The aim is to find the shear strain between [001] and [100] at which CoNi4Si10 (I4/m) has a mean nearest-neighbour distance of 2.2822 Å, to within 0.0010 Å. Each run uses LDA in CP2K. Runs can be performed at 0, +1.5, +3 and +4.5 % and at no other settings.

At +1.5 %, the starting point, the result is 2.2856 Å. The result lies above the target. To learn which way to move, a second run is made at +4.5 %. It gives 2.2741 Å. By a linear estimate from the two most recent runs, the target lies at about +2.4 %. At +3 %, the nearest available setting, the result is 2.2804 Å. The target of 2.2822 Å falls between the results of the neighbouring settings +1.5 % and +3 %. Both results lie outside the tolerance, so no setting is found. Of the two, +3 % comes closest, with 2.2804 Å. Interpolating linearly gives about +2.5 %.